Finding the biaxial strain in the (100) plane that gives GaInO3 (Cm) the wanted minimum direct gap

At which biaxial strain in the (100) plane does the minimum direct gap of GaInO3 (Cm) reach 0.814 eV, within 0.010 eV? I ran AM05 calculations in SIESTA 5.4.2 to find out. The crystal structures were relaxed with PBE beforehand. The settings we could run are -3, -1.5, 0, +1.5 and +3 %. Nothing in between was computed.

At 0 % the result is 0.968 eV. The value is above the target, but one run says nothing about the slope. A second run at +3 % gives 0.811 eV. That is within the tolerance, so the search stops here. An interpolation between runs puts exactly 0.814 eV at about +2.94 %.